Here we search 8 crystals of space group Cmcm for one with a minimum direct gap of 2.146 eV, with a tolerance of 0.020 eV. Each step is a PBE+rVV10L calculation in VASP 6.6.1 for a single candidate. The geometry of each crystal comes from an earlier relaxation with PBEsol, a separate method.

The table below gives the mean atomic mass of each candidate, which we know beforehand.

```
candidate,mean atomic mass (u)
CsCu2Cl3,61
CsCu2F3,53
CsCu2Br3,83
RbAg2I3,114
CsAuO2,90
CsAg2I3,122
NaAuO2,63
CsCu2I3,107
```

When we look at earlier results for crystals of space group Cmcm, a higher mean atomic mass tends to go with a larger minimum direct gap. That gives us a sensible way to choose. Our first calculation is for CsCu2Br3, with a result of 1.745 eV. We are below the target, so we go to CsCu2I3, whose mean atomic mass of 107 u is higher. This gives 2.159 eV. This crystal matches the target closely enough, and the search is complete.